The study seeks the pressure at which InAg3 (Cu3Au type) has an elastic constant C11 of 168.14 GPa, within 2.00 GPa. We run PBEsol in VASP to find it. Runs are available at 0, 2.5, 5 and 7.5 GPa and at no other setting.

The first run, at 0 GPa, gives 119.50 GPa. With the first run at an end setting already too low, the search continues in the one direction left open. It tries 5 GPa and obtains 151.88 GPa. A straight line through the last two runs reaches the target at about 7.5 GPa. The nearest available setting, 7.5 GPa, gives 167.36 GPa. That meets the target of 168.14 GPa within the tolerance, and the search stops after three runs.